Looking through crystals of space group P31m for a set shear modulus

Which of 9 crystals of space group P31m has a shear modulus of 97 GPa, within 3 GPa? The shear modulus is calculated with PET-OMat-S+D3(BJ) in UPET 0.3.1, one candidate at a time.

The following table shows the volume per atom of each candidate. These values come from earlier calculations.

| candidate | volume per atom (Å³) |
|---|---|
| AlGa9In2N12 | 12.1 |
| Hg6TeS5 | 27.4 |
| ScIn5N6 | 15.5 |
| Sn3Se5S | 25.3 |
| Cd6TeS5 | 26.6 |
| Zn6TeS5 | 20.8 |
| Al3In3SbAs3P2 | 25.5 |
| AlGa3In2N6 | 12.6 |
| In6As5N | 25.9 |

In earlier results for crystals of space group P31m, those with a larger volume per atom mostly had a lower shear modulus. This rule shapes which candidate comes next.

First up is Al3In3SbAs3P2, with a result of 31 GPa. The result is too low. The next pick is AlGa3In2N6, with a smaller volume per atom of 12.6 Å³. It returns 87 GPa. That is too low, so the next candidate should have a smaller volume per atom. The choice is AlGa9In2N12, whose volume per atom is 12.1 Å³. It gives 98 GPa. It lies within the tolerance, so this is the crystal that was sought. The search took three runs.